**Target density for BeTe (zinc blende): search over the share of Te replaced by Se**

Calculations with rSCAN in VASP 6.6.1 are used to find at which share of Te replaced by Se the density of BeTe (zinc blende) comes to 4.72 g/cm³, within 0.04 g/cm³. Calculations can be done at 0, 25, 50, 75 and 100 % only.

At 25 %, the first run gives 4.87 g/cm³. The value is too high, and the direction is not yet known. A run at 75 % gives 4.50 g/cm³. A linear estimate from the last two runs puts the target near 45 %. We run at 50 %, the closest setting, and get 4.70 g/cm³. The result meets the target of 4.72 g/cm³ within the tolerance. The search ends after three runs.